### Finding the pressure that gives CaCd2P2 (P-3m1) the wanted lattice parameter c

This search looks for the pressure that brings the lattice parameter c of CaCd2P2 (P-3m1) to 6.834 Å, within 0.010 Å, using PBEsol in VASP. The settings open to us are limited to 0, 1.5, 3 and 6 GPa.

Starting at 0 GPa: 6.930 Å. Next run: 1.5 GPa, chosen because the value is too high and pressure usually shortens the lattice parameters. It gives 6.860 Å.

Right direction, but too short a step. Going further, to 3 GPa, gives 6.797 Å. Neither 1.5 GPa nor 3 GPa is within the tolerance, although 6.834 Å falls between their results and no available setting lies between them. Best: 1.5 GPa, 6.860 Å. Interpolating linearly gives about 2.1 GPa.